This search seeks the share of Pt replaced by Pd for which the mean nearest-neighbour distance of Pt8Si7Ge (Pm) equals 2.4366 Å within 0.0008 Å. All runs are PET-MAD-S 1.6 calculations in UPET. Only the settings 0, 12.5, 62.5, 75 and 100 % are available for calculation.

The first run, at 100 %, gives 2.4478 Å. A value that is too high at the end of the range leaves only one direction open. This was the case for the first run. The next run used 75 %. The calculation gave 2.4398 Å. A linear estimate gives about 65 %. The nearest setting that can be used is 62.5 %. It gives 2.4367 Å. The target is met within the tolerance. The search ends with this run.

The table below summarizes the runs described above in their original sequence.

<table>
<tr><th>share replaced (%)</th><th>mean nearest-neighbour distance (Å)</th></tr>
<tr><td>100</td><td>2.4478</td></tr>
<tr><td>75</td><td>2.4398</td></tr>
<tr><td>62.5</td><td>2.4367</td></tr>
</table>